Calculations with VASP at the PBE level are employed to determine the pressure at which the density of LiZnF3 (Cmcm) equals 4.7 g/cm³ within 0.1 g/cm³. It should be kept in mind that the available settings are limited to 0, 4, 8 and 16 GPa.

The first run, at 0 GPa, gives 4.0 g/cm³. The result so far was too low, and since pressure raises the density, the next run used 8 GPa, which gave 4.4 g/cm³. A linear estimate based on the two latest runs gives roughly 14.0 GPa, and the calculation at the closest available setting, 16 GPa, returns 4.7 g/cm³. Since this meets the target of 4.7 g/cm³ within the tolerance, the search ended here, having required three runs in all.

The following table gathers all of the runs just described, kept in their original sequence.

| pressure (GPa) | density (g/cm³) |
|---|---|
| 0 | 4.0 |
| 8 | 4.4 |
| 16 | 4.7 |